For TiO2 (Fd-3m), the biaxial strain in the (001) plane giving a band gap of 4.898 eV within 0.006 eV is searched for, using HSE06 as implemented in VASP 6.6.1. The crystal structures had previously been relaxed with LDA. The settings considered here are restricted to 0, +0.75, +1.5 and +2.25 %.

A first calculation at 0 % gives 5.030 eV.

Since the result at the outermost setting already exceeded the target, only settings on one side were left. The calculation was then repeated with +1.5 %, which gave 4.950 eV.

A linear estimate from the last two runs places the target near +2.48 %. The closest setting available is +2.25 %, and it yields 4.901 eV.

This lies within the tolerance, and the search was concluded after three runs.

A complete list of the runs, arranged chronologically, is given in the following table.

```
strain (%)  band gap (eV)
0                   5.030
1.5                 4.950
2.25                4.901
```